We want to know at which strain along [100] under uniaxial stress the uniaxial stress of LaYAl2O6 (I-42m) comes to -4.728 GPa, give or take 0.400 GPa. The calculations were done with PET-OMat-S in UPET 0.3.1. I should say that runs are possible at -1.6, -0.8, +0.8 and +1.6 % and at nothing in between.

I started at +1.6 %, which gave 4.243 GPa.

The value so far is too high. Since more stretching needs more tensile stress, the next setting belongs on the side that corrects this, so I tried -0.8 %, which gives -2.251 GPa.

Drawing a straight line through the last two results puts the target at roughly -1.72 %. The closest setting I could use was -1.6 %, and it gave -4.659 GPa.

That meets the target within the tolerance, so there was no need to go further. In all, the search used three runs.